Determination of the biaxial strain in the (001) plane at which KSrZrNbO6 (P4/nmm) attains a specified mean nearest-neighbour distance

This record addresses the following question: at which biaxial strain in the (001) plane does the mean nearest-neighbour distance of KSrZrNbO6 (P4/nmm) reach 2.196 Å, within 0.001 Å? The answer is determined by calculations with PET-MAD-S 1.6 in UPET. Calculations are available only at the following settings: 0, +0.75, +1.5 and +2.25 %.

At +1.5 %, the initial calculation yields 2.189 Å. As stretching a crystal usually moves its atoms apart, and the value obtained so far was too low, the search continued with +2.25 %. The result was 2.196 Å. With this result the target of 2.196 Å is met within the tolerance, and the search ends.